## Selecting from films that contain strontium by work function

The question is which of 12 films that contain strontium has a work function of 2.553 eV, within 0.080 eV. The work function is calculated for one candidate at a time with PBEsol in GPAW.

The following table gives, for each candidate, the mean nearest-neighbour distance taken from earlier calculations.

| candidate | crystal structure | film | mean nearest-neighbour distance (Å) |
|---|---|---|---|
| SrPtGe3(100) | I4mm | 6.7 Å | 2.6267 |
| Sr2Bi3P3(111) | – | 12 Å, P at the surface | 2.9080 |
| SrCu2As2(100) | I4/mmm | 4.1 Å | 2.5210 |
| SrSi2(11-20) | R-3m | 3.9 Å | 2.5288 |
| SrGa2CdPd(110) | P4/nmm | 6.6 Å | 2.6888 |
| Sr4BiSb(100) | I4mm | 10.0 Å | 3.3206 |
| BaSr2(10-10) | – | 11 Å, Ba at the surface | 4.1368 |
| SrNi2Ge2(101) | I4/mmm | 11.5 Å | 2.4473 |
| Sr2Sn3Bi3(111) | – | 12 Å, Sn at the surface | 3.2965 |
| SrCu2Ge2(100) | I4/mmm | 8.4 Å | 2.5597 |
| Ba3Sr(110) | Fm-3m | 10.3 Å | 4.1276 |
| SrCo2P2(101) | I4/mmm | 10.6 Å | 2.3377 |

Earlier results for films that contain strontium show that those with a larger mean nearest-neighbour distance mostly have a smaller work function. This guides the choice of candidates.

The search starts with Sr2Bi3P3(111), for which the calculation gives 3.745 eV. To bring the result down, a candidate with a larger mean nearest-neighbour distance is needed. The next calculation is for Ba3Sr(110), with a mean nearest-neighbour distance of 4.1276 Å, and gives 2.478 eV. The crystal thus meets the target of 2.553 eV, and the search concludes.